To determine at which pressure the change in volume per atom of ZrHfSnS6 (P3m1) comes to -4.21 % (within 0.50 %), we performed a series of PBE calculations with VASP. Runs can be carried out only at 2, 4, 6 and 8 GPa, with no intermediate settings.

We began at 8 GPa, which yields -9.19 %. With the first run placed at one end of the range of settings and its result too low, all remaining candidates lie on a single side. Among them, 6 GPa comes next, and it gives -7.24 %. From a straight line through the last two points, the target should lie at roughly 2.9 GPa. The run at 2 GPa, the nearest setting available, yields -2.67 %. According to a linear estimate from the last two runs, the target is reached at about 3.3 GPa. At 4 GPa, the closest available setting, we find -5.05 %. The search ends without a setting inside the tolerance. The neighbouring settings 2 GPa and 4 GPa give results on either side of -4.21 %, and of these, 4 GPa is the closer, with -5.05 %. Linear interpolation between the two gives about 3.3 GPa for the target.